The task is to find the biaxial strain in the (0001) plane at which the density of states near the Fermi level of VReTe2S2 (P-6m2) reaches 0.67 states/eV per atom, within 0.01 states/eV per atom. We answer this with LDA calculations in SIESTA. Before these calculations, the structures had been relaxed with PBE+D3(BJ). Calculations are available only at the following settings: 0, +1, +2 and +3 %.

A first run at 0 % yields 0.55 states/eV per atom.

Since the first run already sat at one end of the range and fell short, the search can only continue in one direction. The next run uses +1 % and returns 0.59 states/eV per atom.

A linear estimate based on the last two runs points to about +3.0 %. At +3 %, the closest setting available, we obtain 0.67 states/eV per atom.

With that, the target is reached within the tolerance and the workflow stops.